The question is which of 10 crystals of space group I-4 that contain oxygen has a band gap of 4.438 eV, within 0.100 eV. We calculate the band gap one candidate at a time with LDA in SIESTA. Before these calculations, the structures were relaxed with a different method, PBEsol.

The mean atomic mass of each candidate is already known and is listed below.

| candidate | mean atomic mass (u) |
|---|---|
| Zr2NbSiO8 | 36.0 |
| LiMnPO4 | 22.4 |
| ZrHfGe2O8 | 45.2 |
| Zr2HfSiO8 | 43.1 |
| Zr2HfSnO8 | 50.6 |
| Zr2TiSiO8 | 32.2 |
| SiGeSn2O8 | 38.8 |
| ZrSi2GeO8 | 29.0 |
| Hf2SiGeO8 | 48.8 |
| Zr2SiGeO8 | 34.3 |

Within crystals of space group I-4 that contain oxygen, the band gap is mostly larger when the mean atomic mass is higher, based on earlier results. We lean on that here. The first candidate is Zr2HfSiO8, and its band gap comes out at 4.054 eV. Too low. Next is ZrHfGe2O8, whose mean atomic mass is higher at 45.2 u, and it gives 3.788 eV. ZrHfGe2O8 moved us further from the target, contrary to the rule of thumb. So mean atomic mass alone does not decide it, and we continue. We fell short, so the next pick has a higher mean atomic mass. That is Hf2SiGeO8, with 48.8 u, giving 4.380 eV. This is the crystal we were looking for, so the search stops after three runs.